In this part I wanted to find out at which pressure the lattice parameter c of ZnCu2GeTe4 (I-4) reaches 11.79 Å, within 0.02 Å. To answer this I ran calculations with r2SCAN in VASP 6.6.1. My calculations are limited to the settings 0, 1.5, 3, 4.5 and 6 GPa.

I started at 0 GPa and got 11.99 Å. Because pressure usually shortens the lattice parameters, and my value was too high, I tried 3 GPa next and obtained 11.79 Å. The result is within the tolerance, which ended the search after two runs.